Among 14 crystals of space group Cmm2, I want the one whose volume per atom comes to 11.0 Å³ within 0.6 Å³. The volume per atom is calculated with r2SCAN in VASP, candidate by candidate. The mean atomic mass is already known for every candidate:

```
candidate	mean atomic mass (u)
Ba3ZrTi2O9	50
Hf2TiNbSe8	94
NbW2Mo3	125
TiTa3Mo4	122
Mg3Zn3Cd2Te8	95
Nb2VWO8	46
Hf2TiNbS8	63
HfSi3Ge2C2	54
Hf2TaVO8	60
Hf2TiNbO8	52
Cr5W3	101
Si5Sn2Pb	73
Mg3Sb2As2P2	59
HfTiV2O8	38
```

For crystals of space group Cmm2, earlier results suggest that the volume per atom is mostly larger where the mean atomic mass is higher. I pick candidates on that basis. I start with HfSi3Ge2C2: 16.0 Å³. Too high, so next a crystal with a lower mean atomic mass: HfTiV2O8, at 38 u. It gives 10.7 Å³. This is the crystal I was looking for, and the search ends after two runs.